At which pressure does the density of VBO4 (I-4) come to 2.598 g/cm³, within 0.030 g/cm³? To answer this, PET-OMat-S calculations are run in UPET 0.3.1 at several settings. Only the settings 0, 2, 4 and 6 GPa can be computed.

The starting point is 0 GPa, and the result there is 2.317 g/cm³. So far the value is too low. It is known that pressure raises the density, and this points to 2 GPa as the next setting. The run there returns 2.594 g/cm³. This result is within the tolerance, so the search ends here.